The task: find the biaxial strain in the (010) plane at which In2Ge2O7 (C2/m) has a density of 5.397 g/cm³, give or take 0.008 g/cm³. Calculations with PBE, run in VASP 6.6.1, will answer it. You cannot pick any value you like here. Runs are possible at 0, +1.2, +2.4 and +3.6 %, and at no other settings.

The first calculation, at 0 %, gives 5.448 g/cm³.

So far the value is too high. Since stretching a crystal usually lowers its density, the next setting should lie on the side this points to, so we try +1.2 %. It gives 5.398 g/cm³.

Since this lies within the tolerance, no further runs are needed.